At what volume per atom does the band gap of KBr (rock salt) reach 4.96 eV, within 0.01 eV? Calculations with r2SCAN+D3(BJ) in the unnamed code answer this. Only 33.781, 34.5, 35.218, 35.937 and 37.375 Å³ are open to calculation.

The first run, at 35.218 Å³, gives 5.14 eV.

The result lies above the target. Which way to move is not yet clear, so a second run follows at 34.5 Å³. It gives 5.20 eV.

A straight line through the last two results points to 37.37 Å³. The nearest setting we can use is 37.375 Å³. It gives 4.97 eV.

This meets the target, 4.96 eV, within the tolerance. The search took three runs.